To find the biaxial strain in the (010) plane at which the volume per atom of LaScS3 (Pnma) comes to 21.588 Å³ (within 0.030 Å³), I did a series of PBEsol calculations with VASP 6.6.1. For the setting itself, the options are limited to -2.25, -1.5, -0.75 and 0 %.

First I tried 0 % and got 21.985 Å³.

With the current value too high, and given that stretching a crystal usually gives it more volume, the sensible next step was -1.5 %. It produced 21.596 Å³.

Since that falls inside the tolerance, no further runs were needed. In total it took two runs.